### Choice of biaxial strain in the (001) plane for a target effective electron mass in ZrTi3O8 (Pm)

For ZrTi3O8 (Pm), the effective electron mass is to be brought to 2.221 mₑ, within 0.030 mₑ, by choice of biaxial strain in the (001) plane. Each run is a calculation with r2SCAN in the unnamed plane-wave code. Admissible settings: -2.4, -1.6, -0.8 and 0 %. No intermediate values can be computed.

The search begins at −1.6 %, where the value is 1.970 mₑ.

This is too low. One run does not show which way to go, so a second run is made at −2.4 %. It gives 2.233 mₑ. The tolerance is met, so no further run is needed.